# Finding the biaxial strain in the plane normal to [001] that gives MgTe (zinc blende) a chosen pressure

This part searches for a value of the biaxial strain in the plane normal to [001] that brings the pressure of MgTe (zinc blende) to 0.62 GPa. Results within 0.01 GPa count as a match. The method is PBEsol, and the program is the unnamed code. The set of possible settings is -2.62, -2.51, +0.31 and +1.32 %, and no others can be run.

The first run, at +1.32 %, gives −0.28 GPa. So far the result is too low. Since stretching a crystal lowers the pressure in it, the next setting should be +0.31 %. The run with +0.31 % gives −0.07 GPa.

Following a straight line through the last two points, the target lies near −3.01 %. The next run is therefore at −2.62 %. It gives 0.64 GPa. I drew a straight line through the last two results. It meets the target at about −2.54 %. The nearest setting is −2.51 %, which gives 0.61 GPa. At −2.51 %, the value is 0.61 GPa. This counts as a match for 0.62 GPa. In total, four runs were made.

Here are all the runs in the order they were carried out.

```
strain (%)  pressure (GPa)
1.32                 −0.28
0.31                 −0.07
−2.62                 0.64
−2.51                 0.61
```